This section finds the strain along [111] under uniaxial stress at which the minimum direct gap of Ba2TaBiO6 (Fm-3m) comes to 2.714 eV, within 0.007 eV, using calculations with PBE in SIESTA 5.4.2. Calculations are available only at 0, +1, +2 and +3 %.

The first run, at +3 %, gives 2.663 eV. The search began at the end of the range of settings, where the result came out too low. This leaves settings on one side only. With +2 % the calculation gives 2.699 eV. That moved toward the target without reaching it. The next run goes further, to 0 %, and gives 2.767 eV. The target lies between the results at 0 % and +2 %, so the next run is at +1 %, between the two. It gives 2.735 eV. Since +1 % and +2 % are neighbouring settings whose results bracket the target of 2.714 eV, and neither is within the tolerance, no setting fits. The best available is +2 %, giving 2.699 eV. Joining the two results by a straight line suggests about +1.6 %.

The runs are listed here in the order in which they were made.

```
strain (%)  minimum direct gap (eV)
3                             2.663
2                             2.699
0                             2.767
1                             2.735
```